Screening crystals of space group I4/mmm for a given maximum zone-centre phonon frequency without LO shift

The task is to find, among 10 crystals of space group I4/mmm, one with a maximum zone-centre phonon frequency without LO shift within 20 cm⁻¹ of 398 cm⁻¹. Each candidate requires a separate MACE-MPA-0 calculation in MACE 0.3.16.

The volume per atom of each candidate is known from earlier calculations and is listed below.

```
candidate  volume per atom (Å³)
Sn5Te4                     33.9
Pt2W                       15.9
Ga2InC2                    13.7
SrFePbBi                   28.3
BaLaBi                     39.9
Hf2Cd                      22.1
Nb2MoCN2                   11.2
Hf2WC3                     11.7
SmMn2Si2                   16.3
Zr5C2N3                    12.6
```

Earlier results for crystals of space group I4/mmm show that those with a larger volume per atom mostly have a lower maximum zone-centre phonon frequency without LO shift. This guides the choice of the next candidate.

Run 1: Nb2MoCN2, 675 cm⁻¹. Too high. Next: Hf2Cd, with a larger volume per atom (22.1 Å³). Result: 131 cm⁻¹. A linear estimate gives about 16.8 Å³ for the volume per atom required. Among the candidates not yet calculated, SmMn2Si2 is closest at 16.3 Å³. Its result is 341 cm⁻¹. A straight line through the last two results puts the target at a volume per atom of about 14.7 Å³. Of the crystals left, Ga2InC2 comes nearest, with 13.7 Å³, and gives 397 cm⁻¹. This is the crystal sought. The search is complete after four runs.